The task here is to find the pressure that brings the volume per atom of Ge3SnS4 (Pmmm) to 19.946 Å³, with a tolerance of 0.020 Å³. The answer comes from calculations with PBEsol using VASP. Calculations are available only at the following settings: 0, 0.5, 1 and 1.5 GPa.

The first run, at 0 GPa, gives 20.226 Å³.

The value so far is too high. Since pressure lowers the volume per atom, the next setting should lie on the side this indicates, so we try 1 GPa. It gives 19.942 Å³. This lies close enough to the target, and we stop here.